# Biaxial strain in the (0001) plane required for a target mean nearest-neighbour distance in Sn3N4 (P6_3/m)

Calculations with revPBE+D3(BJ) in SIESTA 5.4.2 determine the biaxial strain in the (0001) plane at which Sn3N4 (P6_3/m) has a mean nearest-neighbour distance of 2.041 Å, to within 0.001 Å. Runs are available only at -3, -2, -1 and 0 %.

Run 1 at 0 % yields 2.057 Å.

Current result: too high. Because stretching a crystal usually moves its atoms apart, the search moves to −1 %. Result: 2.049 Å.

The last two runs, joined by a straight line, put the target near −2.0 %. The run at −2 %, the closest setting available, gives 2.041 Å.

This meets the target of 2.041 Å within tolerance, so no further runs are needed.